Our question is simple to state: what pressure brings the bulk modulus of Na2S (antifluorite) to 53.98 GPa, to within 1.00 GPa? Calculations with PBEsol in Quantum ESPRESSO 7.5 will tell us. Runs are available at 0, 1.5, 3 and 6 GPa and at no other settings.

The first run, at 0 GPa, gives 29.46 GPa. The value from the first run, made at the end of the range, is too low. The remaining settings all lie on one side, so 3 GPa comes next. It yields 41.93 GPa. From a linear estimate through the last two runs we get about 5.9 GPa, so we run at the nearest available setting, 6 GPa. It gives 53.66 GPa. This is within the tolerance of the target, so the search ends here after three runs.